# A crystal with a chosen defect formation energy among point defects in crystals that contain lanthanum

This search covers 9 point defects in crystals that contain lanthanum. The target defect formation energy is 5.003 eV, within 0.200 eV. Candidates are calculated one after the other with PET-OMat-S+D3(BJ) in UPET.

For each candidate, earlier calculations provide the maximum shift of a host atom. These values are listed below.

```
candidate  crystal structure                                                                      defect  max. shift of a host atom (Å)
La3SO3                   R-3                                           Cu interstitial, cell of 29 atoms                           0.05
LaY3N4                  Cmmm                                            Y interstitial, cell of 33 atoms                           0.50
LaYO3                   P3m1  Y-on-La antisite, +2% biaxial strain in the (0001) plane, cell of 30 atoms                           0.25
KLaZnH6                 P3m1                                   H vacancy (site 2 of 2), cell of 53 atoms                           0.22
LaScAl2O6               Imm2                                         Sc-on-La antisite, cell of 40 atoms                           0.35
LaIO                  P4/nmm                                            H interstitial, cell of 25 atoms                           0.20
LaYAl2O6                 R32                                          Y-on-La antisite, cell of 40 atoms                           0.10
La2O3                  P-3m1                                           La interstitial, cell of 31 atoms                           0.28
LaNbSi2O8              I-4m2                                  Si vacancy (site 2 of 2), cell of 35 atoms                           0.55
```

Earlier data on point defects in crystals that contain lanthanum: maximum shift of a host atom and defect formation energy mostly rise together. So a larger maximum shift of a host atom points to a higher defect formation energy. This guides the selection.

1. Run 1 is for the H vacancy in KLaZnH6. It gives 0.922 eV.
2. Too low. So the next candidate has a larger maximum shift of a host atom. This is the Y interstitial in LaY3N4, at 0.50 Å. Result: 5.104 eV.

It matches 5.003 eV within the tolerance. The search ends with this crystal.